Identifying a crystal with a required formation energy among crystals that contain gallium

This section describes a search among 12 crystals that contain gallium for a formation energy of -0.59 eV/atom (tolerance 0.09 eV/atom). Candidates were calculated sequentially with PBEsol in VASP. The candidates and their known mean atomic mass are as follows.

```
candidate       structure  mean atomic mass (u)
Ga5InSb5N            Pmm2                  90.5
GaInAsP              Ima2                  72.6
GaPb2              I4/mmm                 161.4
Al3Ga2CuO8             Cm                  29.4
Ga3In5               Pmmm                  97.9
Ti3Ga2Pd3B           Amm2                  68.1
AlGa2InPN3             Cm                  44.3
Na2Ga2Si3GeO12         P1                  26.7
Ga2SbCl              R-3m                  74.2
Sc6AlGaC2          P4/mmm                  39.0
GaP                  R-3m                  50.3
Ga3PN2               Imm2                  44.7
```

The choice of the next candidate draws on earlier results for crystals that contain gallium, in which a higher mean atomic mass was mostly accompanied by a higher formation energy.

For AlGa2InPN3, taken first, the result is -0.40 eV/atom. The value lies above the target. The next candidate, Sc6AlGaC2, has a lower mean atomic mass of 39.0 u and yields -0.66 eV/atom. This crystal meets the requirement, and no further candidates were examined.